Finding the biaxial strain in the (100) plane at which In2Au2S3O3 (C2) reaches a target band gap

Calculations with HSE06@PBE in GPAW were used to determine the biaxial strain in the (100) plane at which In2Au2S3O3 (C2) attains a band gap of 1.06 eV, within 0.01 eV. For the geometries, we relied on an earlier relaxation with PBEsol. Within this study, runs can be made at -2, -1, 0, +1 and +2 % and at no other setting.

Our initial setting of 0 % gives 0.97 eV. A second run at -1 %, made because the first value was too low and the direction not yet known, yields 1.02 eV. From a straight line through the two most recent points, the target lies at roughly -1.8 %. At -2 %, the closest setting available, we obtain 1.06 eV. Since this result is within the tolerance, no further runs were needed. In total, the search took three runs.